The task is to find, among 11 crystals of space group R-3m, a crystal whose shear modulus is 96.63 GPa within 4.00 GPa. Each candidate is computed in turn with MACE-MPA-0 in MACE 0.3.16. The volume per atom of each candidate is known from earlier calculations and is listed in the table below.

```
candidate	volume per atom (Å³)
Al5In2	19.59
LaMgPO	19.60
Hf4WC5	12.05
LaZrN2	14.71
ScZn2Al3O8	10.39
LuYCu6	16.97
Co3AgW2	13.33
Pd2Pt3	15.51
RbKSn2O3	24.52
Cs4VBiCl12	36.09
PdPt3	15.60
```

Here we rely on earlier results for crystals of space group R-3m, in which a larger volume per atom mostly goes together with a lower shear modulus.

The first candidate is Hf4WC5, whose shear modulus comes out as 203.06 GPa. To bring the result down, the search picks a crystal with a larger volume per atom: RbKSn2O3 (24.52 Å³). It gives 16.06 GPa. By a straight line through the two latest results, the target lies near a volume per atom of 19.15 Å³. Trying Al5In2 (19.59 Å³) gives 10.78 GPa. Contrary to expectation, Al5In2 takes us further from the target, a sign that volume per atom is not all that counts. We continue searching. To bring the value up, the next candidate has a smaller volume per atom: Co3AgW2 (13.33 Å³). It returns 94.38 GPa. Since this crystal meets the target, the search is complete after four runs.